Finding the biaxial strain in the (10-10) plane that gives ZrHfNi6 (P-6m2) a set volume per atom

The volume per atom of ZrHfNi6 (P-6m2) depends on the biaxial strain in the (10-10) plane. We look for the setting that gives 12.81 Å³, within 0.01 Å³. Each run uses PET-OMat-S in UPET. We restrict the search to the settings we can compute, which are -1.5, -1, -0.5 and 0 %.

The first run, at 0 %, gives 12.95 Å³.

Our current result is too high. Because stretching a crystal usually gives it more volume, we choose -0.5 % next. That run gives 12.88 Å³.

Fit a straight line to the last two points. It predicts the target at about -1.00 %. At -1 %, the nearest setting, we obtain 12.81 Å³.

The result is within the tolerance, so no further run is needed.